Looking through crystals that contain indium for the right effective hole mass

Using CP2K with PBEsol, I went through 11 crystals that contain indium one at a time to find one with an effective hole mass of 1.212 mₑ, within 0.050 mₑ. From earlier calculations, the band gap of each candidate is already known:

| candidate | band gap (eV) |
|---|---|
| KLaTaInO6 (P4mm) | 1.544 |
| Sc2AlInO6 (P-6m2) | 2.418 |
| Al2GaInO6 (Cm) | 2.675 |
| AlInS3 (P6_3/mmc) | 0.952 |
| MnIn2CdCl6 (R3) | 1.878 |
| Al8In2Sb4AsP5 (Cm) | 0.422 |
| Al2InAs2P (P3m1) | 0.798 |
| LiInTe2 (I-42d) | 1.330 |
| Ga4InP5 (R3m) | 0.935 |
| InPbI3 (Cmcm) | 1.638 |
| Sc3In2N5 (C2/m) | 1.538 |

Guide for the choice: in earlier results for crystals that contain indium, those with a larger band gap mostly also have a larger effective hole mass. I started with Ga4InP5, which gives an effective hole mass of 0.234 mₑ. The result is below the target, so the next candidate should have a larger band gap. InPbI3 has 1.638 eV and comes out at 0.988 mₑ. A linear estimate from the two most recent results suggests a band gap of approximately 1.847 eV. The nearest remaining candidate is MnIn2CdCl6, with 1.878 eV, which yields 1.311 mₑ. Nothing found after three runs. The goal was 1.212 mₑ, and the results point to a band gap somewhere between 1.638 eV and 1.878 eV. No candidate left to try sits in that range. The nearest value came from MnIn2CdCl6, with 1.311 mₑ.